At which pressure does the lattice parameter a of GaInAsP (Pmm2) reach 4.102 Å, within 0.002 Å? Calculations with PET-OMat-S in UPET answer this. The calculations can be done at 0, 0.5, 1 and 2 GPa only.

First, a run at 0 GPa. It gives 4.114 Å. The current result is too high. Because pressure usually shortens the lattice parameters, the search turned to 0.5 GPa, which gave 4.102 Å. This is within the tolerance, and the search ends.